Setting the biaxial strain in the (0001) plane to reach a chosen density in NbWSiC (R3m)

For NbWSiC (R3m), we search for the biaxial strain in the (0001) plane that brings the density to 9.42 g/cm³. A result within 0.01 g/cm³ counts as a match. The method is r2SCAN, and the program is GPAW. Only the following settings are possible for the runs: 0, +1.2, +2.4 and +3.6 %.

The first result, at 0 %, is 9.66 g/cm³. The result was too high, so the setting had to change. From physics, stretching a crystal usually lowers its density. This points to +1.2 %, which gave 9.59 g/cm³. Fitting a straight line to the last two runs, we expect the target at about +4.1 %. We run at +3.6 %, as close as we can get. The result is 9.42 g/cm³. This result is within the tolerance. The search took three runs in total.